Search for a prescribed density among crystals of space group P31m

The target is a density of 4.4 g/cm³ within 0.1 g/cm³. Candidates are 12 crystals of space group P31m, calculated successively with r2SCAN in the unnamed code. Already known for all candidates is the mean atomic mass, shown below.

<table>
<tr><th>candidate</th><th>mean atomic mass (u)</th></tr>
<tr><td>Hg6Te3SeS2</td><td>144.1</td></tr>
<tr><td>Ga6PN5</td><td>43.3</td></tr>
<tr><td>Si6Ge5Sn</td><td>54.2</td></tr>
<tr><td>Al2Ga3InSb6</td><td>92.4</td></tr>
<tr><td>Cd6Te3SeS2</td><td>100.0</td></tr>
<tr><td>Zn6Te3SeS2</td><td>76.5</td></tr>
<tr><td>Si9Ge2Sn</td><td>43.1</td></tr>
<tr><td>Mg3Zn2CdSe3S3</td><td>54.1</td></tr>
<tr><td>ScAl2In3N6</td><td>44.0</td></tr>
<tr><td>K3As5O9</td><td>37.4</td></tr>
<tr><td>Cs4Au6S5</td><td>124.9</td></tr>
<tr><td>Al3In3Sb2AsP3</td><td>69.7</td></tr>
</table>

Earlier results for crystals of space group P31m show that a higher mean atomic mass mostly goes with a higher density, which guides the choice. First, Hg6Te3SeS2 is calculated: 7.7 g/cm³. The result exceeds the target. Next is Si6Ge5Sn, with a lower mean atomic mass of 54.2 u, which yields 4.1 g/cm³. Since the value lies below the target, we turn to Al3In3Sb2AsP3, whose mean atomic mass is higher at 69.7 u. It gives 4.4 g/cm³. With this result, the crystal matching 4.4 g/cm³ is found.